Finding the biaxial strain in the (001) plane that gives GaInTeSe (Fmmm) a chosen density

The aim is to find the biaxial strain in the (001) plane at which GaInTeSe (Fmmm) has a density of 5.555 g/cm³, to within 0.007 g/cm³. Each trial setting is calculated with PET-MAD-S 1.6 using UPET. Runs are available at 0, +0.75, +1.5 and +2.25 % and at no other settings.

A first calculation at 0 % returns 5.651 g/cm³.

The value obtained so far is too high. Since stretching a crystal usually lowers its density, the next run uses +0.75 %, which gives 5.599 g/cm³.

A straight line through the last two runs reaches the target at about +1.38 %. The nearest available setting is +1.5 %, which gives 5.550 g/cm³.

The result is close enough to the target of 5.555 g/cm³, and no further runs are needed.